## Tuning the band gap of Na2SO4 (Fddd) by thickness of a film with (001) faces

Goal: find the thickness of a film with (001) faces at which the band gap of Na2SO4 (Fddd) reaches 4.336 eV, within 0.005 eV. Calculated with LDA in CP2K. Geometry came from an earlier relaxation with PBE, not with the method used here. The available settings are 6.2, 9.4, 12.5 and 15.6 Å. Nothing in between can be run.

At 12.5 Å the value is 4.421 eV. Too high. One run does not show which way to go. Second run at 15.6 Å: 4.438 eV. Wrong direction. Next: 9.4 Å, on the other side. It gives 4.380 eV. Step helped, but too small. Continued to 6.2 Å. Value: 4.338 eV. This is within the tolerance of the target. The search ends.